Choosing the biaxial strain in its plane that gives ScGeBiTe4 (single layer) a target mean nearest-neighbour distance

The biaxial strain in its plane is varied until the mean nearest-neighbour distance of ScGeBiTe4 (single layer) lies within 0.0009 Å of 2.9344 Å. The mean nearest-neighbour distance is obtained with PBEsol in GPAW. Only the settings 0, +0.5, +1 and +1.5 % are available for calculation.

A first calculation at +0.5 % gives 2.9320 Å. The last result was too low. The relevant physical fact is that stretching a crystal usually moves its atoms apart. Accordingly, +1.5 % was chosen next. This run gave 2.9415 Å. The results at +0.5 % and +1.5 % bracket the target. A run at +1 %, between them, gives 2.9367 Å. The results for +0.5 % and +1 % lie on either side of the target of 2.9344 Å. These two settings are neighbours in the available set. Both results miss the tolerance. The nearer one belongs to +1 % and equals 2.9367 Å. The target would be reached at about +0.76 % on a straight line between them.